## Crystals that contain vanadium screened for a wanted formation energy

Among 12 crystals that contain vanadium, we looked for a formation energy of -0.9434 eV/atom, within 0.0400 eV/atom. The formation energy was computed with PET-OMat-S in UPET 0.3.1 for one candidate at a time.

Earlier calculations give the mean nearest-neighbour distance of every candidate. These values are listed below.

```
candidate   structure  mean nearest-neighbour distance (Å)
Mg2ZrVS6           R3                                2.445
HfTaVC3          P3m1                                2.191
TiVW             Imma                                2.711
ZrVC2            R-3m                                2.185
V4AlN3       P6_3/mmc                                2.103
HfV3Co4         Im-3m                                2.575
TaVGe4         Pmc2_1                                2.618
V3Cu            Pm-3n                                2.421
V3Co4MoSi4      P-43m                                2.359
HfV           WC type                                2.901
Zr2VMn4W         R-3m                                2.632
VSi2           P6_222                                2.489
```

Among crystals that contain vanadium, a larger mean nearest-neighbour distance mostly goes with a higher formation energy, according to earlier results. This trend guided the search.

HfV was calculated first. It gives 0.3764 eV/atom. To lower the result, we chose HfTaVC3, whose mean nearest-neighbour distance is smaller (2.191 Å). This gives -0.6884 eV/atom. The result exceeds the target. V4AlN3, with its smaller mean nearest-neighbour distance of 2.103 Å, gives -0.9468 eV/atom. This is the crystal that was sought.